## The biaxial strain in the (001) plane at which ZrHf2TiO8 (Pm) reaches a given minimum direct gap

The runs below search for the biaxial strain in the (001) plane that gives ZrHf2TiO8 (Pm) a minimum direct gap of 3.221 eV, allowing 0.010 eV either way. They were done with PBEsol in VASP. The settings covered by the runs are -3, -1.5, 0, +1.5 and +3 %. No other settings can be checked with this data.

The search starts at 0 %, where the result is 3.034 eV. Since the value is too low and the direction is not yet known, a second run is made at +1.5 %. The result is 2.991 eV.

The last step went the wrong way, so the next run is at −3 %, on the other side. It gives 3.220 eV. This meets the target of 3.221 eV within the tolerance. The search took three runs in total.

Below, the runs described in this section are gathered in one table, kept in the order in which they were made.

| strain (%) | minimum direct gap (eV) |
|---|---|
| 0 | 3.034 |
| 1.5 | 2.991 |
| −3 | 3.220 |